This search looks for the biaxial strain in the (0001) plane that gives WMoTe2Se2 (P-6m2) a volume per atom of 21.346 Å³. The tolerance is 0.060 Å³. Each run uses PBE+D3(BJ) in GPAW. Settings are fixed in advance. They are -1.2, 0, +1.2 and +2.4 %, and runs are possible at these only.

The opening run uses 0 %. It yields 21.791 Å³. The value so far is too high. It is known that stretching a crystal usually gives it more volume. The next setting is therefore −1.2 %. It gives 21.379 Å³. That is close enough to 21.346 Å³. No further runs are needed.